The question was which of 10 crystals of space group I-4m2 that contain tellurium had a band gap of 1.109 eV, within 0.040 eV. We calculated the band gap one candidate at a time, with PBE in VASP. Here is the formation energy for each candidate, as known from earlier calculations.

| candidate | formation energy (eV/atom) |
|---|---|
| Be2HgTe2Se | -0.314 |
| Zn5TeSe4 | -0.645 |
| Hg5TeSe4 | -0.189 |
| Mg5TeSe2S2 | -1.223 |
| GaGeBiTe4 | -0.027 |
| Cd5TeSe2S2 | -0.577 |
| GeBiSbTe4 | -0.032 |
| Zn5Te2S3 | -0.617 |
| Zn5Te3Se2 | -0.541 |
| ScGaGeTe4 | -0.419 |

Earlier work on crystals of space group I-4m2 that contain tellurium had shown that a higher formation energy mostly meant a smaller band gap, so we chose accordingly. The search began with GeBiSbTe4, at 0.000 eV. That was too low, so the next crystal had a lower formation energy. It was Zn5TeSe4, with -0.645 eV/atom, and it gave 0.910 eV. With the result below the target, we chose Mg5TeSe2S2, which had a lower formation energy at -1.223 eV/atom, and got 1.832 eV. Here is how this one ended. We were aiming for 1.109 eV, and by then the results and the search rule had narrowed the formation energy to the range from -1.223 eV/atom to -0.645 eV/atom. None of the candidates still untried fell inside it, so the search stopped. The closest value came from Zn5TeSe4, with 0.910 eV.